The exercise asked which of 11 crystals of space group Fm-3m had a formation energy of −2.4173 eV/atom, within 0.1000 eV/atom. The formation energy was calculated with r2SCAN in GPAW, one candidate at a time. The table below lists the mean nearest-neighbour distance of each candidate, taken from earlier calculations.

| candidate | mean nearest-neighbour distance (Å) |
|---|---|
| ZrTaF6 | 2.058 |
| Cs2TeI6 | 3.235 |
| Cs2TeCl6 | 2.809 |
| Na2NiF6 | 1.970 |
| Na3YBr6 | 3.001 |
| TiVF6 | 1.912 |
| HfTaIr6 | 2.774 |
| K3SbCl6 | 2.918 |
| Y6AlGaC2 | 2.635 |
| Na3Sb | 3.232 |
| BiF3 | 2.473 |

The choice was guided by earlier results for crystals of space group Fm-3m: among them, a larger mean nearest-neighbour distance mostly came with a higher formation energy.

The search started with Cs2TeCl6. Its formation energy was −1.5418 eV/atom. The last value exceeded the target, so BiF3, with its smaller mean nearest-neighbour distance of 2.473 Å, was calculated next, giving −2.3672 eV/atom. The result was within the tolerance of the target, which identified this crystal as the one sought.